At which biaxial strain in the (0001) plane does the minimum direct gap of AlN (wurtzite) reach 4.815 eV, within 0.050 eV? This is answered with G0W0@PBE calculations in VASP. Before these calculations, the structures had been relaxed with PBEsol. Possible runs are restricted to the settings 0, +1.5, +3 and +4.5 %.

Run 1 is at 0 %. It gives 5.771 eV.

First run: extreme setting, value too high. Only the settings on one side remain, so +3 % comes next. Result: 5.134 eV.

A straight line through the last two runs reaches the target at about +4.5 %. The nearest available setting is +4.5 %, which gives 4.806 eV.

The result falls within the tolerance. No further runs are needed.